# Looking among crystals of four elements for one with the wanted band gap

Using optB88-vdW in CP2K, the band gap of 11 crystals of four elements is calculated one at a time until one comes to 2.55 eV, within 0.20 eV. The crystal structures were relaxed beforehand with a different method, HSE06.

Below, each candidate is listed with its mean atomic mass, which was known beforehand.

| candidate | structure | mean atomic mass (u) |
|---|---|---|
| Li6Si2SnF18 | P3 | 21 |
| ZnGaAsS | R3m | 61 |
| ZnCd2Hg2S5 | Cm | 85 |
| Cd4HgTe4Se | Imm2 | 124 |
| BaAgSeF | P4/nmm | 86 |
| ZrHf2TiO8 | C2/m | 52 |
| Li6SiSn2F18 | P3 | 24 |
| YSc3InN5 | Imm2 | 41 |
| Sr2ZnAsP | Cmc2_1 | 69 |
| LaSc3InN5 | Imm2 | 46 |
| Sc3GaInN5 | Imm2 | 39 |

Among crystals of four elements, a higher mean atomic mass has mostly gone with a smaller band gap in earlier results. That helped decide which candidate to try.

Starting with ZnCd2Hg2S5, the result was 0.41 eV. The value is too low, so the next choice was ZrHf2TiO8, whose mean atomic mass is lower at 52 u. It came out at 2.53 eV. Since that is close enough to 2.55 eV, this crystal is the one the search was meant to find, and the search ends after two runs.